Target lattice parameter a for SiSnPbC (R3m): scan of pressure

At which pressure does the lattice parameter a of SiSnPbC (R3m) reach 3.2756 Å within 0.0030 Å? Determined by calculations with rev-vdW-DF2 in VASP 6.6.1. Only the settings 0, 1.5, 3 and 4.5 GPa are available for runs.

Run 1 at 0 GPa: 3.3085 Å. 3 GPa comes next, because the value is too high and pressure usually shortens the lattice parameters. It yields 3.2739 Å. The search is complete after two runs, as this result lies within tolerance. Exactly 3.2756 Å lies at about 2.85 GPa, interpolated between runs.